Our question concerns H4C5 (P2_1/c): which pressure yields an effective electron mass of 2.93 mₑ within 0.02 mₑ? We proceed by running HSE06+D3 calculations in VASP 6.6.1. Calculations are available only at 0, 0.5, 1 and 1.5 GPa, so the answer has to be one of these settings.

At 1 GPa, the starting point, the result is 3.00 mₑ. This is too high, and a single run does not tell us which way to move, so a second run is made at 1.5 GPa. It gives 2.88 mₑ. The results for the adjacent settings 1 GPa and 1.5 GPa straddle 2.93 mₑ, and neither is close enough. Of the two, 1.5 GPa is nearer, giving 2.88 mₑ. Drawing a straight line between the two results, one would expect to reach the target at about 1.29 GPa.